Using rVV10 in the unnamed plane-wave code, we seek the pressure for which the density of H4C9N2O (C2/m) comes to 1.922 g/cm³, allowing a tolerance of 0.020 g/cm³. Runs were possible at 0, 2, 4 and 6 GPa and at no other settings, which limits the question to these points.

At 6 GPa, the initial run gives 2.010 g/cm³. The value so far was too high. Because pressure raises the density, the next run used 4 GPa, which gave 1.932 g/cm³. The value is therefore acceptable, and the search concludes after two runs in total.